The biaxial strain in the (001) plane is varied until the calculated band gap of GeSnO4 (I4_1md) comes within 0.020 eV of 3.498 eV. All runs use PBE0 in VASP 6.6.1. The structures used here had been relaxed previously with a separate method, PBEsol. Runs are restricted to the settings -1.5, 0, +1.5 and +3 %.

Starting at 0 %, the calculation gives 3.595 eV.

Since the value is too high and its dependence on the setting is not yet known, a further run is made at +1.5 %. It gives 3.486 eV.

As this is within the tolerance of the target value, no further runs were made. The search required two runs.